**A crystal with a chosen Fermi velocity among crystals that contain tellurium**

Which of 10 crystals that contain tellurium has a Fermi velocity of 3.391 ×10⁵ m/s, within 0.100 ×10⁵ m/s? Runs with PBE in VASP test one candidate at a time. The structures used here come from a relaxation with PBEsol. That step came first. The mean atomic mass is already known for each candidate:

\begin{tabular}{lrr}
\hline
candidate & structure & mean atomic mass (u) \\
\hline
ScTe & NiAs type & 86.3 \\
SnTeSe & P3m1 & 108.4 \\
NiPtTe2 & R3m & 127.2 \\
Hg2TeS & P4/mmm & 140.2 \\
MnNiTe2 & P-3m1 & 92.2 \\
MnTe & NiAs type & 91.3 \\
ZnFeTe2 & P-3m1 & 94.1 \\
PdTeSe & P3m1 & 104.3 \\
RhTe2 & CdI2 type & 119.4 \\
MnZnTe2 & P-3m1 & 93.9 \\
\hline
\end{tabular}

Among crystals that contain tellurium, a higher mean atomic mass mostly goes with a higher Fermi velocity, according to earlier results. We use this to choose the next candidate.

Run 1 is for MnZnTe2. It gives 4.074 ×10⁵ m/s. Too high. So the next candidate has a lower mean atomic mass. This is ScTe, at 86.3 u. Result: 3.454 ×10⁵ m/s. This crystal is the one sought. The search ends.